To find out which strain along [100] under uniaxial stress gives LiNbFeO4 (Imma) a density of 4.854 g/cm³, within 0.005 g/cm³, we carry out a series of LDA calculations in Quantum ESPRESSO. Calculations are available only at the following settings: -2.4, -1.2, 0, +1.2 and +2.4 %.

The search opens with a run at -2.4 %, which gives 4.920 g/cm³. With the result too high, we can rely on a simple physical fact: stretching a crystal usually lowers its density. The setting that this suggests next is -1.2 %, and it gives 4.898 g/cm³. From a linear estimate based on the last two runs, the target should be reached near +1.2 %. The closest setting we can use is +1.2 %, and it yields 4.851 g/cm³. That is close enough to the target of 4.854 g/cm³, and the search stops.

To summarise the procedure, the runs are set out below in the order in which they were carried out.

| strain (%) | density (g/cm³) |
|---|---|
| -2.4 | 4.920 |
| -1.2 | 4.898 |
| 1.2 | 4.851 |